Selecting from crystals of space group R-3m by density

The target is a density of 5.9 g/cm³, with a tolerance of 0.2 g/cm³, among 13 crystals of space group R-3m. Each candidate is calculated in turn with SevenNet-0+D3(BJ) in SevenNet. The mean atomic mass is already known for every candidate and is listed below.

| candidate | mean atomic mass (u) |
|---|---|
| CsKCl2 | 60.73 |
| BaSrF4 | 50.16 |
| MgSiN2 | 20.10 |
| ScAl6InN8 | 27.11 |
| ZrTiO4 | 33.85 |
| LaY3Zr4O14 | 45.20 |
| RbLuSe2 | 104.59 |
| BaTl2O2 | 115.62 |
| Zr3Hf2O10 | 52.71 |
| Bi2Te3 | 160.15 |
| Sb2TeSe2 | 105.81 |
| SnSiO4 | 35.13 |
| In4Si3GeO14 | 38.19 |

Earlier results for crystals of space group R-3m show that those with a higher mean atomic mass mostly have a higher density. This guides the choice of candidates. First in line is Bi2Te3, with a density of 7.9 g/cm³. That is too high, so a crystal with a lower mean atomic mass comes next: BaTl2O2, with 115.62 u. It gives 8.3 g/cm³. This does not fit the rule of thumb: the result for BaTl2O2 is further from the target, showing that mean atomic mass alone does not settle it. The search continues. With the result too high, CsKCl2 follows, having a lower mean atomic mass of 60.73 u. It gives 2.8 g/cm³. A straight line through the last two results puts the target at a mean atomic mass of about 91.67 u. Of the remaining candidates, RbLuSe2 comes nearest (104.59 u), and it gives 6.0 g/cm³. This crystal is the one that was looked for, found after four runs.